### Screening crystals of three elements for a crystal with a given Debye temperature

We search among 9 crystals of three elements for a crystal with a Debye temperature of 1303.55 K, within 20.00 K. We calculate the Debye temperature for one candidate at a time with MACE-MPA-0 in MACE.

The candidates and their known mean atomic mass are as follows.

```
candidate,structure,mean atomic mass (u)
InB4Sb5,R3m,76.7
Al2TeO6,P4_2/mnm,30.8
Ta2Hg2O7,Fd-3m,79.6
V6FeGe,Pm-3,54.3
B6PN5,Cm,13.8
LiMgP,Pnma,20.7
ZnCo3C,Pm-3m,50.8
Sc5CoSb3,P6_3/mcm,72.1
YTaGe2,Pmc2_1,103.8
```

The choice of candidates follows a trend seen in earlier results for crystals of three elements. In these, a higher mean atomic mass usually comes with a lower Debye temperature.

We start with YTaGe2 and obtain a Debye temperature of 328.24 K. Since the result is too low, the next candidate has a lower mean atomic mass. B6PN5 (13.8 u) gives 1295.64 K. This crystal is therefore the one we look for, and the search ends.